Among 8 crystals of space group P-3m1, one with a band gap of 3.68 eV, within 0.20 eV, is sought. Candidates are calculated one at a time with PBEsol+D3 in GPAW 26.7.0.

Earlier calculations supply the mean nearest-neighbour distance for all candidates, which are listed here.

```
candidate  mean nearest-neighbour distance (Å)
La2O3                                   2.4121
GaInTe2                                 2.6580
Al2SeS                                  2.3744
GaInSe2                                 2.5425
Ga2TeSe                                 2.4898
GaInS2                                  2.4246
CaAl2Si2                                2.5927
Lu2O3                                   2.2052
```

Earlier results for crystals of space group P-3m1 link mean nearest-neighbour distance and band gap: where the mean nearest-neighbour distance is larger, the band gap is mostly smaller. This rule guides the search.

The search starts with Ga2TeSe, which gives 0.34 eV. The value falls short, so the next candidate has a smaller mean nearest-neighbour distance: Lu2O3 (2.2052 Å), giving 3.85 eV. Its result matches the target of 3.68 eV within the tolerance, and the search stops after two runs.